### Finding the thickness of a film with (10-10) faces at which AlSb (wurtzite) reaches a target ionisation energy

Calculations with PBEsol in Quantum ESPRESSO were used to determine the thickness of a film with (10-10) faces at which AlSb (wurtzite) attains an ionisation energy of 4.89 eV, within 0.01 eV. Only the settings 3.8, 7.5, 11.3 and 15.1 Å are accessible in the present set of runs.

At 7.5 Å, the initial calculation yields 4.94 eV. To establish a direction after this too-high value, we calculated at 11.3 Å, obtaining 4.89 eV. No further settings were tried, as this value falls within the tolerance. The search thus required two runs.